Question: which of 11 crystals of four elements has a formation energy of -0.567 eV/atom, within 0.090 eV/atom? Method: PBE in the unnamed plane-wave code, one candidate per run.

For all candidates, the mean atomic mass is known in advance. It is listed here.

```
candidate   structure  mean atomic mass (u)
GaInCdSe4         I-4                  87.5
CaSn2PbO6      P4/mmm                  58.1
AlGaTeO6      P-42_1m                  35.6
La2YAl3O9       P-3m1                  39.4
Ba2TiRuO6      P4/mmm                  52.0
GaIn3As2P2        R3m                  78.2
AlGa3In2P6       P3m1                  54.3
HfTi5W2C8        C2/m                  55.1
GaIn5As3P3       P31m                  80.1
GaCuSeS           P-4                  61.1
MgBe3Te2S2        R3m                  46.3
```

Earlier results for crystals of four elements show that a higher mean atomic mass mostly goes with a higher formation energy. This guides the choice of candidates. HfTi5W2C8 is calculated first. It gives -0.692 eV/atom. The value falls short. Moving to a higher mean atomic mass, the next candidate is CaSn2PbO6 (58.1 u). It gives -1.682 eV/atom. The run for CaSn2PbO6 went the wrong way. The mean atomic mass evidently does not settle the outcome by itself. Since the value was too low, I went for GaIn3As2P2, with a higher mean atomic mass of 78.2 u. It came out at -0.260 eV/atom. Too high. GaCuSeS is chosen next for its lower mean atomic mass of 61.1 u. The result is -0.525 eV/atom. The search ends with this crystal, after four runs. Its result is within the tolerance.